### Screening crystals of space group C2/m that contain rhodium for a target mean nearest-neighbour distance

The aim is to find which of 10 crystals of space group C2/m that contain rhodium has a mean nearest-neighbour distance of 2.5714 Å, to within 0.0200 Å. The mean nearest-neighbour distance is calculated for one candidate at a time with PBEsol in the unnamed plane-wave code. The candidates are listed below with their mean atomic mass, which is already known.

| candidate | mean atomic mass (u) |
|---|---|
| Sr4NbRhO8 | 48.16 |
| NaLi2Rh3O6 | 36.80 |
| CoNi2Rh | 69.81 |
| Al2PtRh | 87.99 |
| Na2LiRh3O6 | 38.14 |
| CoRh | 80.92 |
| FeRh2S4 | 55.70 |
| Sr4TaRhO8 | 54.45 |
| BaSrRh4Ge4 | 92.71 |
| MnRhSb6 | 111.05 |

The choice is guided by earlier results for crystals of space group C2/m that contain rhodium: in these, the mean nearest-neighbour distance is mostly larger where the mean atomic mass is higher.

First, CoNi2Rh is calculated: 2.4835 Å. As the result is too low, the search moves to a higher mean atomic mass, choosing CoRh (80.92 u). This gives 2.5287 Å. The last two results, joined by a straight line, reach the target at a mean atomic mass of approximately 91.42 u. The next candidate is therefore BaSrRh4Ge4 (92.71 u), giving 2.6055 Å. A linear estimate from the last two results points to a mean atomic mass of roughly 87.48 u. The closest remaining candidate is Al2PtRh, at 87.99 u, which gives 2.5789 Å. With this result the crystal sought has been found, and the search ends.